### Searching crystals that contain mercury for a target maximum zone-centre phonon frequency without LO shift

The task is to find which of 13 crystals that contain mercury has a maximum zone-centre phonon frequency without LO shift of 165.47 cm⁻¹, within 20.00 cm⁻¹. The maximum zone-centre phonon frequency without LO shift is calculated for one candidate at a time, with PET-OMat-S in UPET 0.3.1.

Each candidate already has a calculated mean nearest-neighbour distance. The values are as follows.

| candidate | structure | mean nearest-neighbour distance (Å) |
|---|---|---|
| NaGdInHg | P4/nmm | 3.216 |
| Mg3HgTe3S | Pmm2 | 2.660 |
| Cd4Hg2SeS5 | P3m1 | 2.585 |
| Zn2Hg2SeS3 | P3m1 | 2.445 |
| HgSnN2 | P3m1 | 2.133 |
| HgPbTeS | P3m1 | 2.806 |
| MgCdHgSe3 | P3m1 | 2.649 |
| MgHg2Se2S | P3m1 | 2.780 |
| SrHg | CsCl type | 3.475 |
| HgCdTe2 | R3m | 2.876 |
| ZnHgSeS | P3m1 | 2.449 |
| HgPbS2 | P-4m2 | 2.684 |
| ScHgC2 | P4/nmm | 1.844 |

Among crystals that contain mercury, a larger mean nearest-neighbour distance mostly goes with a lower maximum zone-centre phonon frequency without LO shift. Earlier results show this. The choice of candidate follows from it.

The search starts with ScHgC2. The result is 1607.98 cm⁻¹. Too high. The next pick is NaGdInHg, whose mean nearest-neighbour distance is larger, at 3.216 Å. The result is 170.61 cm⁻¹. It matches the target of 165.47 cm⁻¹. The search stops after two runs.